We have 11 crystals that contain carbon and want the one with a minimum direct gap of 1.544 eV, allowing 0.200 eV. The minimum direct gap is calculated with r2SCAN in VASP 6.6.1 for one candidate at a time. All calculations start from structures relaxed beforehand with PBE. The following table gives the known mean atomic mass for each candidate.

```
candidate          mean atomic mass (u)
Y3C2I (P-3m1)                      69.6
GeCO4 (C2)                         24.8
SiCO4 (C222_1)                     17.3
PbCO4 (I4_1md)                     47.2
BaCd2SeC (P3m1)                    90.6
Si6SnC7 (R3m)                      26.5
Si3CO8 (C2/m)                      18.7
ZrSiC2 (P3m1)                      35.8
Si3CO8 (Fmm2)                      18.7
Ca4SeCI2 (C2/m)                    63.1
Rb4AuIrC4 (P-3m1)                  77.9
```

Among crystals that contain carbon, earlier results show the minimum direct gap mostly falling as the mean atomic mass rises: a higher mean atomic mass usually means a smaller minimum direct gap. This guides the search. First we calculate PbCO4 and obtain 0.279 eV. The value is too low, so we choose ZrSiC2, which has a lower mean atomic mass of 35.8 u. The calculation gives 1.023 eV. A straight line through the last two results puts the target at a mean atomic mass of about 27.8 u. Of the remaining candidates, Si6SnC7 (26.5 u) comes nearest, and it gives 2.707 eV. This is where the search stops without a match. Going by the results so far and the rule we used to pick candidates, the crystal we want should have a mean atomic mass between 26.5 u and 35.8 u. None of the untried candidates falls in that window. The closest we got was ZrSiC2, with 1.023 eV.